**Selecting from single layers by their effective electron masses**

Calculations with PBEsol, carried out in GPAW for one candidate after another, are used to find which of 8 single layers has an effective electron mass of 0.692 mₑ within 0.020 mₑ.

Each candidate has a band gap known from earlier calculations. These values appear in the following table.

```
candidate,band gap (eV)
Ga2In2SeS3,1.73
Ga8Te3Se5,1.63
PtO2,1.71
Al3GaIn2Te2Se4,1.88
SbCl3,2.78
Ge2Sn2SeS7,0.80
SrBiSe2F,0.69
Al8Te4Se3S,1.34
```

Among single layers, a larger band gap has mostly gone together with a larger effective electron mass in earlier results, and the search makes use of this. For SrBiSe2F, the first candidate, the calculation gives 0.108 mₑ. Below the target as it is, this result calls for a crystal with a larger band gap. The choice falls on Ga8Te3Se5, with 1.63 eV, which gives 0.182 mₑ. Since the value falls short of the target, the search moves to SbCl3, whose band gap of 2.78 eV is larger. Its result is 0.699 mₑ. With this result inside the tolerance, the search among the crystals stops here.